This search finds the share of Cl replaced by Br that brings the band gap of CsCdCl3 (cubic perovskite) to 0.480 eV, with a tolerance of 0.040 eV. All runs were done with LDA in VASP. Before these calculations, all structures had been relaxed with r2SCAN. For this question, the choice is limited to 0, 33.3, 66.7, 83.3 and 100 %, since those are the only settings at which runs are possible.

A first calculation at 66.7 % returns 0.726 eV. That is too high, and a single run does not tell us which way to move. A second run at 83.3 % gives 0.607 eV. Since the last step moved toward the target without reaching it, we go further, to 100 %, and obtain 0.498 eV. This falls inside the tolerance, so no further runs are needed. In total the search took three runs.